# Finding the biaxial strain in the (10-10) plane that gives CoPd (R-3m) a chosen density

At which biaxial strain in the (10-10) plane does the density of CoPd (R-3m) come to 10.241 g/cm³, within 0.010 g/cm³? The following runs with EAM in LAMMPS settle this. The workflow can run calculations only at -1.5, -0.75, 0, +0.75 and +1.5 %.

We start at 0 % and obtain 10.392 g/cm³. The next run uses +1.5 %. It was chosen because the value so far is too high and because stretching a crystal usually lowers its density. The result is 10.246 g/cm³. Since this is close enough to 10.241 g/cm³, within the tolerance, no further runs are needed. The search took two runs in total.